Which of the crystals that contain gold has the wanted elastic constant C12

The search covers 11 crystals that contain gold and seeks an elastic constant C12 of 76.61 GPa, within 4.00 GPa. Each step is one PBEsol calculation in VASP 6.6.1. The formation energy of each candidate is known from earlier calculations and listed below.

```
candidate     structure  formation energy (eV/atom)
InNiAu2           I-4m2                       −0.09
Au2Pb       cubic Laves                       −0.06
AgAuSn2           P-3m1                       −0.13
FeAu3        Cu3Au type                        0.21
AlAuTe2           I-42d                       −0.23
InAgAu     half-Heusler                       −0.06
CaAuAs         P6_3/mmc                       −0.89
Mg2AuAs         Heusler                       −0.44
YAuPb      half-Heusler                       −0.74
LuAuSn     half-Heusler                       −0.84
LiAuSe           P4/mmm                       −0.33
```

Guide: among crystals that contain gold, earlier results link a higher formation energy with a higher elastic constant C12 in most cases.

1. The first candidate is LiAuSe. Its elastic constant C12 comes out as 30.74 GPa.
2. The result is below the target. A higher formation energy is needed, so Au2Pb (−0.06 eV/atom) comes next and gives 93.42 GPa.
3. Drawing a straight line through the last two results gives a formation energy of about −0.13 eV/atom. The closest remaining crystal is AgAuSn2, at −0.13 eV/atom, with 78.22 GPa.

This is the crystal sought, and the search stops here after three runs.